For Si7Sn (P-4m2), the share of Si replaced by Ga is sought at which the distance to the site's neighbours comes to 2.389 Å, with a tolerance of 0.003 Å. Each run uses PBEsol as implemented in CP2K 2026.2. The available runs are restricted to the settings 0, 3.57, 7.14 and 14.29 %.

The initial run is made at 7.14 % and gives 2.407 Å. As the value is too high and its dependence on the setting is not yet known, the next run is placed at 0 %. It gives 2.387 Å. The result agrees with the target of 2.389 Å within the tolerance, so no further run is needed.